Which of 9 crystals of space group R-3 has a band gap of 1.96 eV, within 0.10 eV? We calculate the band gap for one candidate at a time, using LDA in FLEUR. Before these calculations, each structure had been relaxed with PBE+D3(BJ).

The table below gives the mean atomic mass of each candidate, which is known in advance.

```
candidate	mean atomic mass (u)
VCl3	39.32
YI3	117.40
AsHS3	34.42
LaI3	129.90
ZrHf2S6	71.17
Pt2SnSe6	109.19
SbI3	125.62
AsI3	113.91
BiI3	147.42
```

A trend from earlier results guides the choice. Among crystals of space group R-3, those whose mean atomic mass is higher mostly have a band gap that is larger.

1. First in line is YI3. The calculated band gap is 2.50 eV.
2. The value is above the target. We therefore choose Pt2SnSe6, which has a lower mean atomic mass of 109.19 u, and obtain 0.00 eV.
3. Following the straight line through the last two results leads to a mean atomic mass near 115.63 u. The best match left is AsI3, at 113.91 u. Its value is 1.91 eV.

That value is near enough to the target, and we stop here with this crystal.